We want to know at which share of Te replaced by Se the mean nearest-neighbour distance of Ag2As2Te3S3 (Cm) comes to 2.3992 Å, allowing a deviation of 0.0070 Å. Calculations with PBEsol in the unnamed plane-wave code give the answer. You may choose only among 0, 33.3, 66.7 and 100 %, since no other settings can be run.

We start at 33.3 %. This gives 2.3809 Å. This is too low, and a single run does not show which way to go. So a second run is made at 66.7 %. It gives 2.3742 Å. The value moved in the wrong direction, so we try 0 %, on the opposite side. It gives 2.4159 Å. Since 0 % and 33.3 % are neighbours and their results bracket 2.3992 Å without either being close enough, no setting satisfies the tolerance. We report 0 % as the closest, with 2.4159 Å, and note that linear interpolation gives about 16 % for the target.